Worked example: the share of Ti replaced by Hf at which Ti2N (rutile) reaches a given lattice parameter c

For Ti2N (rutile) we seek the share of Ti replaced by Hf that brings its lattice parameter c to 3.007 Å, allowing a tolerance of 0.003 Å. The calculations are run with PET-OMAD-S in UPET 0.3.1. We are restricted to the settings 0, 6.25, 12.5 and 25 %, since runs are possible at these and at no others.

A first calculation at 25 % yields 3.070 Å. The opening run, at an extreme setting, gave too high a value. That leaves settings on a single side. Next is 12.5 %, with a result of 3.040 Å. Not far enough yet, although the direction is right. A run further on, at 0 %, returns 3.005 Å. This lies within the tolerance, so we are finished after three runs. Interpolated between the runs, the setting for exactly 3.007 Å comes out at about 0.71 %.

Collecting the runs together in the order in which they were made gives the following table.

```
share replaced (%)	c (Å)
25	3.070
12.5	3.040
0	3.005
```